For SrNbO3 (cubic perovskite), the strain along [001] under uniaxial stress is to be found at which the volume per atom comes to 12.90 Å³ ± 0.01 Å³. Each setting is calculated with PBEsol in VASP. The possible settings for a run are limited to -3, -2, -1 and 0 %, so the answer has to be found among these values.

At 0 %, the starting point, the calculation gives 12.97 Å³. Because stretching a crystal usually gives it more volume, a result that is too high tells us which side to search next. The protocol takes -1 % and obtains 12.90 Å³. With this the target of 12.90 Å³ is met within the tolerance, and the search is complete.